Fe7Co (Im-3m): determination of the biaxial strain in the (001) plane required for a specified strain normal to the plane

The task is to find the biaxial strain in the (001) plane at which the strain normal to the plane of Fe7Co (Im-3m) reaches 1.426 %, to within 0.300 %. Calculations with SevenNet-l3i5 in SevenNet 0.13.0 are used to answer it. Only the settings -2, -1, +1 and +2 % are available for calculation.

Starting at +1 %, the value obtained is -1.615 %.

It is known that a crystal that is stretched in a plane usually gets thinner across it. As the present value is too low, the next run uses -2 %, which returns 3.086 %.

A straight line through the last two runs reaches the target at about -0.9 %. The nearest available setting is -1 %, which gives 1.566 %.

That is close enough to the target, and the search stops at this point.